Finding a wanted density among crystals of two elements

In this section I look among 11 crystals of two elements for one whose density is 6.012 g/cm³, to within 0.200 g/cm³. Each candidate was calculated in turn with rVV10, using the unnamed code. For each candidate the mean atomic mass is already known. It is listed in the following table.

| candidate | structure | mean atomic mass (u) |
|---|---|---|
| MnIr | P4/mmm | 123.58 |
| PdSe2 | Fd-3m | 88.12 |
| NiO2 | P6_3mc | 30.23 |
| SnO | Cmce | 67.35 |
| WTe2 | CdI2 type | 146.35 |
| CrBr3 | R-3 | 72.93 |
| MgCl2 | CdI2 type | 31.74 |
| GaSe | P6_3/mmc | 74.35 |
| AlCu | NiAs type | 45.26 |
| WSe3 | Cmcm | 105.19 |
| Bi8Se9 | R-3m | 140.15 |

For crystals of two elements, previous results indicate that the density is mostly higher when the mean atomic mass is higher. This tells me which candidate to take next. The first candidate is MnIr, with a density of 15.266 g/cm³. Since the value exceeds the target, the next candidate should have a lower mean atomic mass. I chose NiO2 (30.23 u) and obtained 5.001 g/cm³. A straight line through the last two results puts the target at a mean atomic mass of about 39.42 u. Of the remaining candidates, AlCu comes nearest, at 45.26 u, and it gives 4.792 g/cm³. The result for AlCu moved away from the target, contrary to the rule of thumb, so the mean atomic mass is evidently not all that matters. I continue the search nonetheless. Since the value falls short of the target, the next candidate should have a higher mean atomic mass. I chose SnO (67.35 u) and obtained 5.956 g/cm³. With this, I have found the crystal sought. The search took four runs.